# Locating a chosen transverse speed of sound within crystals of space group P-4m2

The aim of this search is a transverse speed of sound of 2.483 km/s within 0.050 km/s among 11 crystals of space group P-4m2. The transverse speed of sound of each candidate was calculated individually with SevenNet-0+D3(BJ) in SevenNet 0.13.0.

Each candidate's volume per atom was already available from earlier calculations. I list them here.

| candidate | volume per atom (Å³) |
|---|---|
| In2BiSb | 36.72 |
| MgMnS2 | 21.50 |
| Ba2Sr4SnPbO2 | 29.18 |
| Ga4BiSb3 | 29.54 |
| Al4BiSb3 | 29.90 |
| Al2AsP | 21.47 |
| MgMnSe2 | 25.37 |
| Al2SbAs | 25.61 |
| In4BiSb3 | 35.88 |
| Al2BiAs | 26.74 |
| In2BiAs | 33.24 |

In earlier results for crystals of space group P-4m2, the ones whose volume per atom is larger mostly have a transverse speed of sound that is lower. This trend, which I apply only within crystals of space group P-4m2, guided the choice.

1. The first candidate is In4BiSb3, whose transverse speed of sound comes out as 1.354 km/s.
2. Because this is too low, I picked Al2BiAs next, with a smaller volume per atom (26.74 Å³). The calculation yields 1.809 km/s.
3. Since the result falls short of the target, the next candidate has a smaller volume per atom. I took Al2AsP (21.47 Å³) and obtained 3.234 km/s.
4. A linear estimate from the last two points gives a volume per atom of about 24.25 Å³, so I chose MgMnSe2, whose volume per atom of 25.37 Å³ is the nearest among the remaining candidates. This gives 1.690 km/s.
5. To raise the result, I turned to MgMnS2, which has a smaller volume per atom of 21.50 Å³. Its result is 2.486 km/s.

With this result, the crystal meets the target value 2.483 km/s, and no further candidates were needed.